Tuning of the mean nearest-neighbour distance of SiGeO4 (Cmmm) by biaxial strain in the (001) plane

At which biaxial strain in the (001) plane does the mean nearest-neighbour distance of SiGeO4 (Cmmm) come to 1.8137 Å, within 0.0007 Å? This is answered by PET-OMAD-S calculations carried out in UPET. Results can be obtained at 0, +0.8, +1.6 and +2.4 % and at no intermediate or additional settings.

The first run, at 0 %, gives 1.8083 Å.
It is known that stretching a crystal usually moves its atoms apart. With the current value too low, +0.8 % was therefore chosen next, and 1.8133 Å was obtained.
The target of 1.8137 Å is thus met within the tolerance, and the search is concluded after two runs.